We want to find, among 10 crystals of space group Amm2, one whose minimum optical phonon frequency is 100.3 cm⁻¹ to within 3.0 cm⁻¹. Each candidate is calculated in turn with PET-OMat-S in UPET. For each candidate, the bulk modulus is known from earlier work, and the table below summarises it.

```
candidate	bulk modulus (GPa)
Co3Ni3W2	256
TaNb5As6	161
Ni2CuSn	148
CrCoB2	282
Ti2VSi3	145
TaCr2WP4	198
AlB3Sb4	74
TiAl2CoNi2	157
Hf3WO8	180
Hf2MnAl2Mo	138
```

Earlier results for crystals of space group Amm2 show that those with a higher bulk modulus mostly have a higher minimum optical phonon frequency, and this guides which candidate to try next.

The first candidate is TaNb5As6, and its minimum optical phonon frequency comes out as 87.2 cm⁻¹.

Below target. A candidate with a higher bulk modulus is taken: Hf3WO8, bulk modulus = 180 GPa, giving 90.4 cm⁻¹.

Drawing a straight line through the two latest results suggests a bulk modulus of roughly 239 GPa. The closest remaining crystal is Co3Ni3W2, at 256 GPa, which yields 98.8 cm⁻¹.

That matches the target of 100.3 cm⁻¹ closely enough, and this crystal is the one the search was after.